Finding the biaxial strain in the (001) plane that gives GaSb (zinc blende) a wanted volume per atom

The task: find the biaxial strain in the (001) plane at which GaSb (zinc blende) has a volume per atom of 28.48 Å³, to within 0.08 Å³. Each run is a PBEsol calculation in VASP 6.6.1. Keep in mind that runs can be done at -2.4, -1.2, 0, +1.2 and +2.4 % and nowhere in between.

The search begins at -1.2 %, which gives 28.15 Å³. So far the result is too low. We know that stretching a crystal usually gives it more volume, so we move to +1.2 % and get 28.91 Å³. A linear estimate from the last two runs points to about -0.2 %, so we run at 0 %, the closest setting, and get 28.54 Å³. That is close enough to 28.48 Å³, so we stop.